The biaxial strain in the (0001) plane at which the in-plane stress of Al2SeS (P-6m2) reaches −1.171 GPa within 0.200 GPa is sought. It is determined by PET-OMat-S+D3(BJ) calculations with UPET 0.3.1. The settings available for runs are limited to -1.6, -0.8, +0.8 and +1.6 %.

Starting at +0.8 %, the result is 0.964 GPa.

It is known that more stretching needs more tensile stress. With the current value too high, −0.8 % was therefore chosen next, and −1.043 GPa was obtained. The target of −1.171 GPa is thus met within the tolerance, and the search is concluded after two runs.